For GaIn3TeSe3 (P3m1), the share of Ga replaced by Al is to be found at which the band gap comes to 0.584 eV ± 0.009 eV. Each setting is calculated with PBE+D3(BJ) in the unnamed plane-wave code. Calculations are available only at the following settings: 0, 33.3, 66.7 and 100 %.

We begin at 33.3 %, which yields 0.459 eV.

This is too low. One run does not show which way to move, so a second run is made at 66.7 %. It gives 0.522 eV.

The last two runs, joined by a straight line, point to roughly 100 %. The closest setting that can be used is 100 %, and it yields 0.586 eV.

That is within the tolerance, and no further run is needed.

All runs of this procedure are summarised in the following table, in chronological order.

| share replaced (%) | band gap (eV) |
|---|---|
| 33.3 | 0.459 |
| 66.7 | 0.522 |
| 100 | 0.586 |